The aim here is to find the thickness of a film with (10-10) faces at which the minimum direct gap of ZnSe (wurtzite) reaches 1.83 eV within 0.03 eV, using PBE calculations in Quantum ESPRESSO. Runs are available at 3.5, 7, 10.5 and 14 Å and at no other settings, which means the setting in question can only be one of these.

At 10.5 Å, the first value obtained is 1.64 eV. This is too low, and since one run alone does not show which way to go, a second run is made at 3.5 Å, giving 2.22 eV. Since the results at 3.5 Å and 10.5 Å bracket the target, 7 Å, which lies between them, is tried next. It gives 1.82 eV. The result is within the tolerance of the target, which concludes the search.